### The volume per atom of ZnSnO3 (R3c) as a function of biaxial strain in the (11-20) plane

Using HSE06 in VASP 6.6.1, we search for the biaxial strain in the (11-20) plane that gives ZnSnO3 (R3c) a volume per atom of 11.378 Å³, within a tolerance of 0.010 Å³. Calculations can be done at -0.75, 0, +0.75 and +1.5 % and at no other settings.

Starting at 0 %, we obtain 11.275 Å³. We are too low at the moment. Recall that stretching a crystal usually gives it more volume. Following that, we try +0.75 % next, which gives 11.373 Å³. That is within the tolerance, so the search ends here after two runs.